We search 9 crystals that contain oxygen for one with a maximum zone-centre phonon frequency without LO shift of 436 cm⁻¹, within 10 cm⁻¹, and calculate the maximum zone-centre phonon frequency without LO shift with WC in Quantum ESPRESSO for one candidate at a time. Each candidate comes with a known mean atomic mass, listed below.

| candidate | structure | mean atomic mass (u) |
|---|---|---|
| HgO | zinc blende | 108.29 |
| Ca3GeO | Pm-3m | 41.77 |
| Ca3SiO | Pm-3m | 32.86 |
| Ca3PbO | Pm-3m | 68.69 |
| ZnO | zinc blende | 40.69 |
| Ca3SnO | Pm-3m | 50.99 |
| ScAlO3 | R-3c | 23.99 |
| TiGeO3 | cubic perovskite | 33.70 |
| Bi2SeO2 | I4/mmm | 105.79 |

Earlier results for crystals that contain oxygen show that those with a higher mean atomic mass mostly have a lower maximum zone-centre phonon frequency without LO shift, and this guides the choice.

1. Our first calculation, for ScAlO3, yields a maximum zone-centre phonon frequency without LO shift of 750 cm⁻¹.
2. To bring the value down, we take Bi2SeO2, a crystal with a higher mean atomic mass of 105.79 u. The result is 434 cm⁻¹.

This crystal meets the criterion, and the search closes.